# Matching a target mean nearest-neighbour distance in Sb2TeSe2 (single layer) by varying the biaxial strain in its plane

For Sb2TeSe2 (single layer), a mean nearest-neighbour distance of 2.911 Å is wanted, within 0.002 Å. The biaxial strain in its plane that gives it is found from LDA calculations in CP2K 2026.2. Runs are possible only at -1.5, 0, +1.5 and +3 %.

The first run is made at 0 %. It gives 2.883 Å.

+3 % is chosen next. The reason is that the current value is too low and stretching a crystal usually moves its atoms apart. The run at +3 % gives 2.912 Å. The target of 2.911 Å is therefore reached within the tolerance. The search stops here.